I look for the pressure at which the maximum zone-centre phonon frequency without LO shift of RbBr (rock salt) comes to 108.2 cm⁻¹, within 2.0 cm⁻¹, using rSCAN in GPAW 26.7.0. Runs were possible only at 0, 1.5, 3 and 4.5 GPa, so the answer is limited to these settings.

My first run is at 0 GPa and yields 88.0 cm⁻¹. The first run uses the setting at one end of the range and gives a value that is too low. Only settings on one side remain, so 3 GPa comes next. It gives 121.0 cm⁻¹. A straight line through the last two runs reaches the target at about 1.8 GPa. The nearest available setting is 1.5 GPa, which gives 107.0 cm⁻¹. With this, the search is done. The result is within the tolerance, and it took three runs.